The density of 9 crystals of two elements is calculated one by one with PBE in VASP until one comes to 1.6 g/cm³ within 0.2 g/cm³.

The candidates and their mean atomic masses, known in advance:

| candidate | structure | mean atomic mass (u) |
|---|---|---|
| La3In | Cu3Au type | 132.89 |
| Be2Se3 | R-3m | 50.99 |
| Al3Ru | Pm-3n | 45.50 |
| GaCd | zinc blende | 91.07 |
| K4Br3 | Cmmm | 56.59 |
| VMo3 | Cu3Au type | 84.70 |
| PtC | CsCl type | 103.55 |
| Sb7S | Fm-3m | 110.55 |
| PtSb2 | P4/nmm | 146.20 |

The candidates are crystals of two elements. Earlier results for crystals of two elements indicate that a higher mean atomic mass mostly comes with a higher density, and this guides which candidate is tried.

Starting with PtSb2, the calculated density is 10.2 g/cm³.

The next candidate, K4Br3, has a lower mean atomic mass of 56.59 u and gives 1.6 g/cm³.

The value lies within the tolerance, so this crystal is the answer to the search.